Among 10 crystals that contain oxygen, which one has a Young's modulus of 246.99 GPa, to within 7.00 GPa? Each candidate is calculated in turn with PBEsol, using GPAW. Earlier calculations give the formation energy of each candidate, as listed in the table below.

```
candidate           formation energy (eV/atom)
ScTaO4 (I4_1md)                         −3.221
Ba2TaAlO6 (Fm-3m)                       −3.081
TiSnO4 (I-4m2)                          −2.364
SrHf2SnO6 (P4/mmm)                      −2.895
Zn3CdO4 (Amm2)                          −1.297
AgBiO2 (R-3m)                           −0.596
Sn2SeO3 (R-3m)                          −1.249
Ca3SnO (Pm-3m)                          −1.690
TaSbO5 (Pmc2_1)                         −2.063
HfGeO4 (P4/nbm)                         −2.630
```

For crystals that contain oxygen, previous calculations suggest that as the formation energy rises, the Young's modulus tends to fall. We choose the next candidate on that basis.

1. For TaSbO5, the first candidate, the calculated Young's modulus is 181.18 GPa.
2. This is too low, so the next candidate should have a lower formation energy: SrHf2SnO6, with −2.895 eV/atom. It gives 242.03 GPa.

That is within the tolerance, so the search ends here after two runs.